At what pressure does the Young's modulus of HfO2 (P4_2/nmc) come to 237 GPa? A result within 3 GPa is accepted, and each run is made with r2SCAN in VASP. Calculations can be carried out at the following settings only: 0, 2.5, 5 and 7.5 GPa.

A first run is made at 0 GPa, and a value of 188 GPa is obtained. The value from the first run, made at a limiting setting, is too low. The search is thus confined to one side, and 5 GPa is tried next, giving 237 GPa. This is within the tolerance, and the search is ended.